To find which of 10 crystals of space group P3m1 reaches a formation energy of -0.859 eV/atom (within 0.030 eV/atom), I ran r2SCAN in VASP on one candidate after another. For each candidate, the mean nearest-neighbour distance is known from earlier calculations and is shown below.

| candidate | mean nearest-neighbour distance (Å) |
|---|---|
| Ga5InSbAs5 | 2.488 |
| Al3Ga3PN5 | 1.945 |
| SiSn3O8 | 1.781 |
| AlWAsC | 2.127 |
| GeSn2Te2Se | 2.909 |
| Mg2HgPbSe4 | 2.640 |
| AgPd2Sn2 | 2.711 |
| Zn2HgTe2S | 2.577 |
| Al3Ni2Cu3Pd4 | 2.479 |
| CuAuSn2 | 2.664 |

In earlier results for crystals of space group P3m1, the ones with a larger mean nearest-neighbour distance mostly had a higher formation energy, which is what I used here.

I started with GeSn2Te2Se, which gives -0.220 eV/atom.

With the value too high, the next candidate is Al3Ni2Cu3Pd4, with a smaller mean nearest-neighbour distance (2.479 Å). It yields -0.430 eV/atom.

Since the value is too high, the next choice is AlWAsC, whose mean nearest-neighbour distance is smaller at 2.127 Å. The result is 0.267 eV/atom.

That result for AlWAsC goes against the trend, so the mean nearest-neighbour distance alone doesn't decide it. I continued from this point. With the value too high, the next candidate is SiSn3O8, with a smaller mean nearest-neighbour distance (1.781 Å). It yields -1.724 eV/atom.

Fitting a straight line to the last two results, the target should be at a mean nearest-neighbour distance of roughly 1.931 Å. The closest remaining candidate is Al3Ga3PN5 (1.945 Å), which gives -0.882 eV/atom.

This is the one, and the search ends here.